## Finding the share of N replaced by C that gives TiMo3N4 (P-6m2) its target volume per atom

The question for TiMo3N4 (P-6m2) is at which share of N replaced by C its volume per atom reaches 9.7 Å³, within 0.1 Å³. We answer it with PBEsol calculations in GPAW. For this study, runs are limited to 0, 25, 50, 75 and 100 %, with nothing in between.

We start at 100 % and get 10.3 Å³.

Too high at the very first setting, which was already at the edge of the range. So the search can only continue on one side, and 75 % is the next stop. It returns 10.2 Å³.

The step helped but did not reach the target, so the next run goes further, to 25 %. It comes out at 9.9 Å³.

We are heading the right way, just not far enough yet. At 0 % the result is 9.7 Å³.

Good enough: it is inside the tolerance band around 9.7 Å³, so no further runs are needed.